**The density of crystals of space group I4mm and the choice of a suitable crystal**

From 11 crystals of space group I4mm, a crystal is to be identified whose density is 6.918 g/cm³, within 0.100 g/cm³. The density is obtained one candidate at a time from rev-vdW-DF2 calculations in VASP.

The table below lists the mean atomic mass of each candidate, which is already known.

<table>
<tr><th>candidate</th><th>mean atomic mass (u)</th></tr>
<tr><td>MgCu3O4</td><td>35</td></tr>
<tr><td>LaAl3Cu</td><td>57</td></tr>
<tr><td>ZnGe2SnO4</td><td>49</td></tr>
<tr><td>La4Sn3PbO4</td><td>99</td></tr>
<tr><td>GaCuTeSe</td><td>85</td></tr>
<tr><td>SnPb3O4</td><td>101</td></tr>
<tr><td>LaAl3Pd</td><td>65</td></tr>
<tr><td>ZnCu2SnO4</td><td>47</td></tr>
<tr><td>Al3NiW</td><td>65</td></tr>
<tr><td>HCl</td><td>18</td></tr>
<tr><td>LaAl3Pt</td><td>83</td></tr>
</table>

Earlier results for crystals of space group I4mm show that those with a higher mean atomic mass mostly have a higher density. This guides the choice of candidates. The first crystal calculated is MgCu3O4, with a result of 4.782 g/cm³. The value is too low. Taking LaAl3Pd next, whose mean atomic mass is 65 u and thus higher, gives 5.321 g/cm³. Since the value is too low, a candidate with a higher mean atomic mass is chosen, namely LaAl3Pt (83 u). The calculation gives 6.774 g/cm³. The last two results, joined by a straight line, point to a mean atomic mass of about 85 u. The nearest candidate left is GaCuTeSe (85 u), which gives 6.881 g/cm³. This crystal is therefore the one sought, and the search ends.